# How to pick, from crystals that contain cadmium, a crystal with a chosen volume per atom

Our question: among 10 crystals that contain cadmium, which one has a volume per atom of 23.344 Å³, to within 0.500 Å³? Each candidate is calculated separately with SevenNet-0+D3(BJ) in SevenNet. Each candidate's mean atomic mass is known in advance and appears in the table.

```
candidate           mean atomic mass (u)
ZnCd2HgTe4 (Cm)                   125.15
Cd2H2BrClO2 (P3m1)                 46.77
MgZn4CdO6 (C2)                     41.19
AlCdAsSe (R3m)                     73.32
CsCdCO3F (P-6m2)                   46.33
ZnCd2S3 (Imm2)                     64.40
ZnCdSiGeO6 (R3)                    37.45
Mg2CdCl6 (P-31m)                   41.52
Cd2HgF6 (C2/m)                     59.93
Zn2CdO3 (Cmc2_1)                   48.53
```

Earlier results for crystals that contain cadmium show that those with a higher mean atomic mass mostly have a larger volume per atom. We can use this to guide our choice.

First up is ZnCd2HgTe4, for which we obtain 33.044 Å³.

The result is above the target. Following the rule of thumb, we move to a lower mean atomic mass and choose AlCdAsSe (73.32 u), which gives 25.000 Å³.

A linear estimate from the last two results suggests a mean atomic mass of about 62.65 u. Among the crystals still left, ZnCd2S3 is nearest, at 64.40 u. Its result is 23.204 Å³.

This lies within the tolerance, so the search ends with this crystal.